I looked for an effective hole mass of 0.29 mₑ, within 0.04 mₑ, among 11 crystals of space group Cm. Each candidate was calculated in turn, using LDA in GPAW 26.7.0. The structures were relaxed with r2SCAN before these calculations.

These are the minimum direct gaps from earlier calculations, one per candidate.

```
candidate    minimum direct gap (eV)
Ga3AsP2                          1.0
AlGa4As5                         0.6
ZrSi2GeO8                        4.2
Al8AsP7                          1.4
Ge2Bi2Te3S2                      0.6
AlGa2As3                         0.6
Al5GaAs5P                        1.5
MgSnS3                           0.8
Ge4Sn3Te6Se                      0.4
Al2InAsP2                        1.6
Al5InP6                          1.5
```

For crystals of space group Cm, earlier results show a clear trend. A larger minimum direct gap usually means a larger effective hole mass. So I picked candidates with that in mind. I started with Ga3AsP2, which gave 0.20 mₑ. The value was too low, so the next candidate needed a larger minimum direct gap. Al8AsP7 has 1.4 eV. Its result was 0.32 mₑ. This one fits, so I stopped here.